For Hf2TiO6 (I4/mmm), the pressure giving a lattice parameter a of 3.498 Å, within 0.003 Å, was sought. The runs used MACE-MPA-0 in MACE 0.3.16. Runs were available for 0, 4, 8 and 16 GPa, and only for these.

Starting at 0 GPa, the calculation returned 3.537 Å. The value so far was too high. Because pressure usually shortens the lattice parameters, the next run used 4 GPa, which gave 3.518 Å. From the last two runs, a linear estimate placed the target near 8.2 GPa. Since 8 GPa was the closest available setting, it was used, giving 3.500 Å. This lay close enough to 3.498 Å, and the search was ended after three runs.